## Solution: tuning the band gap of Al2SeS (P-6m2) through the pressure

I want the pressure at which Al2SeS (P-6m2) has a band gap of 1.50 eV, to within 0.02 eV. To find it, I run r2SCAN+D3(BJ) calculations in GPAW 26.7.0. I can only carry out calculations at 0, 1, 2 and 4 GPa and at no other setting.

Starting at 0 GPa, I get 1.64 eV.

Starting from the extreme setting gave a value that is too high, so I move inward to 1 GPa. The result is 1.51 eV.

That is close enough to the target of 1.50 eV, and I stop.